# Target minimum direct gap in crystals that contain zinc: candidate search

Search among 13 crystals that contain zinc for a minimum direct gap of 1.295 eV, within 0.060 eV. Method: PBEsol+D3(BJ) in Quantum ESPRESSO 7.5, one candidate per run. Before these calculations, all structures had been relaxed with PBEsol.

Candidates and their known mean atomic mass:

```
candidate,structure,mean atomic mass (u)
Zn2TeSe,R3m,84.3
Zn7Se3S4,R3m,58.8
ZnS,zinc blende,48.7
Ca2Zn3O5,R3m,35.6
MgZn2O3,Cmc2_1,33.8
Zn6TeSeS4,P3m1,60.6
MgZn2O3,I4/mmm,33.8
ZnCdSn2O6,R3,51.1
InGaZnO4,R3m,44.8
Mg3ZnS4,C2/m,33.3
Mg3ZnSe4,C2/m,56.8
Zn2SeS,P3m1,60.4
ZnO,wurtzite,40.7
```

For crystals that contain zinc, earlier results indicate that minimum direct gaps mostly fall as mean atomic masses rise. Candidates are chosen accordingly.

The first candidate is ZnO, with a minimum direct gap of 0.721 eV. The value is too low. Mg3ZnS4, with a lower mean atomic mass of 33.3 u, comes next and gives 1.921 eV. The last two results, joined by a straight line, place the target near a mean atomic mass of 37.2 u. Ca2Zn3O5, with 35.6 u, is closest of those left. Result: 1.274 eV. This crystal satisfies the search for 1.295 eV. Total: three runs.